Screening of crystals of three elements for a target effective hole mass

Sought: a crystal, out of 12 crystals of three elements, whose effective hole mass is within 0.06 mₑ of 1.68 mₑ. Method: PBE. Program: VASP. One candidate per run.

Values of the band gap from earlier calculations are given for each candidate in the table below.

| candidate | band gap (eV) |
|---|---|
| Al5InSb6 (P31m) | 0.79 |
| CsGeBr3 (cubic perovskite) | 0.78 |
| OsTeSe (Pmn2_1) | 0.66 |
| Ga3In2P5 (C2) | 1.03 |
| BiNO4 (I4_1/amd) | 2.53 |
| LuYO3 (R-3c) | 3.63 |
| ZrSiO4 (P2_12_12) | 3.06 |
| BiClO (P4/nmm) | 2.60 |
| MgSnN2 (I-42d) | 0.98 |
| KBH4 (F-43m) | 6.19 |
| ZnAl2O4 (Pnma) | 3.17 |
| GaIn2P3 (Cm) | 0.66 |

For crystals of three elements, earlier results indicate that the effective hole mass is mostly larger when the band gap is larger. This is used to select candidates.

1. OsTeSe is taken first. Result: 0.83 mₑ.
2. Below target, so the next choice is BiClO, with a larger band gap of 2.60 eV. It yields 1.12 mₑ.
3. The value is below the target. The next candidate, LuYO3, has a larger band gap (3.63 eV) and gives 0.78 mₑ.
4. With LuYO3, the result moved away from the target instead of toward it. The band gap alone does not decide, and the search is continued. Since the result falls short of the target, the search turns to KBH4, whose band gap is larger, at 6.19 eV. Its result is 1.68 mₑ.

KBH4 gives 1.68 mₑ and so meets the target.